**Determination of the biaxial strain in the (001) plane that gave Si3GeO8 (Cmmm) the wanted strain normal to the plane**

At which biaxial strain in the (001) plane does the strain normal to the plane of Si3GeO8 (Cmmm) come to 0.955 %, within 0.090 %? TPSS calculations in VASP 6.6.1 were used to find out. No runs could be made outside the settings -1.6, -0.8, +0.8 and +1.6 %.

The starting point was +0.8 %. The result was -0.425 %. Because a crystal that is stretched in a plane usually gets thinner across it, and because the value so far was too low, the search continued with -1.6 %. This run gave 0.922 %. This satisfied the target value, 0.955 %, within the tolerance. The search was stopped after two runs.